## Which biaxial strain in the (11-20) plane gives MgPbSeS (R3m) the wanted density

Goal: a density of 6.338 g/cm³ for MgPbSeS (R3m), within 0.008 g/cm³, by choice of biaxial strain in the (11-20) plane. The runs are done with PET-OMAD-S in UPET. The choice of settings is limited to -2.4, -1.6, -0.8 and 0 %.

The first run, at 0 %, gives 6.225 g/cm³. So far the result is too low. We know that stretching a crystal usually lowers its density. This points to -1.6 % as the next setting, which gives 6.337 g/cm³. This meets the target of 6.338 g/cm³ within the tolerance, and the search stops.